Using GPAW with HSE06@PBE, we search for the biaxial strain in its plane at which the band gap of GeSe (single layer) comes to 1.56 eV within 0.02 eV. We used crystal structures relaxed earlier with PBE. We can run calculations at 0, +1.5, +3 and +6 %, and at no other settings.

The first run, at +6 %, gives 2.01 eV.
With the first run already at an end of the range and its value too high, there was just one direction left to go. Moving that way to +1.5 % gave 1.68 eV.
A linear estimate through the two most recent results points to about -0.1 %. At 0 %, the nearest setting available, we get 1.55 eV.
With the result inside the tolerance around the target of 1.56 eV, the search is complete.